BiFeO3 (R3c): determination of the shear strain between [1-100] and [0001] that yields a target mean nearest-neighbour distance

The shear strain between [1-100] and [0001] at which the mean nearest-neighbour distance of BiFeO3 (R3c) equals 2.052 Å within 0.001 Å is sought. Calculations are carried out with PET-OMat-S+D3(BJ) in UPET. Runs are possible at the following settings only: 0, +2.25, +4.5 and +6.75 %.

The first run is made at 0 % and gives 2.057 Å. With the first run made at a limit of the range and its value too high, settings on only one side are left for consideration. +4.5 % is selected next. The result is 2.048 Å. From a linear estimate based on the last two results, the target is expected near +2.5 %. The closest setting that can be used is +2.25 %, where 2.053 Å is obtained. The target is thereby met within the tolerance, so no further runs are made.

All runs described above are listed in the table below in the order in which they were carried out.

| strain (%) | mean nearest-neighbour distance (Å) |
|---|---|
| 0 | 2.057 |
| 4.5 | 2.048 |
| 2.25 | 2.053 |